Band gap of GaN (wurtzite) as a function of biaxial strain in the (10-10) plane

Target: a band gap of 1.98 eV for GaN (wurtzite), within 0.02 eV. Setting varied: biaxial strain in the (10-10) plane. Method: PBEsol in VASP 6.6.1. For this question, the choice is limited to -2, -1, 0, +1 and +2 %, since those are the only settings at which runs are possible.

Run 1 is at −2 % and yields 2.02 eV. Starting from an extreme setting, the first result was too high. Settings on that side are exhausted by definition, so we move inward to −1 %. The result there is 1.97 eV. That result is close enough to the target, and the search ends. Exactly 1.98 eV corresponds, by interpolation between the runs, to about −1.20 %.